**Finding the biaxial strain in the (11-20) plane that gives AlN (wurtzite) the wanted mean nearest-neighbour distance**

The task is to find out at which biaxial strain in the (11-20) plane the mean nearest-neighbour distance of AlN (wurtzite) equals 1.8760 Å, within 0.0010 Å, using calculations with PBEsol in VASP. One practical point before we go on: calculations can be done only at -2.25, -1.5, -0.75 and 0 %.

We start at 0 % and get 1.8915 Å. The current result is too high. We can use what we know, namely that stretching a crystal usually moves its atoms apart, to pick -1.5 % as the next setting. It gives 1.8766 Å. Good, that lies within the tolerance of the target value. The search ends here.